Sought: a crystal among 9 crystals of space group P3m1 whose volume per atom is 22.712 Å³, within 0.700 Å³. The volume per atom is obtained with PBEsol in GPAW, for one candidate at a time. The following table gives the known mean atomic mass of each candidate.

\begin{tabular}{lr}
\hline
candidate & mean atomic mass (u) \\
\hline
Ge7SnPb4 & 121 \\
Zn4Se3S & 66 \\
AlGa3SbAs3 & 73 \\
LaCeO3 & 65 \\
LuZnAgP2 & 82 \\
In2BAs3 & 78 \\
Zn5PbTe6 & 108 \\
Ti2CrSiC4 & 28 \\
InAlN2 & 42 \\
\hline
\end{tabular}

A trend known from earlier results for crystals of space group P3m1 was used: a higher mean atomic mass mostly goes with a larger volume per atom.

For the first candidate, Zn4Se3S, a value of 21.568 Å³ is found.

The last value lies below the target. Moving to a higher mean atomic mass, In2BAs3 (78 u) is calculated, and 23.119 Å³ is obtained.

The target of 22.712 Å³ is matched within the tolerance by this crystal, and the search was closed after two runs.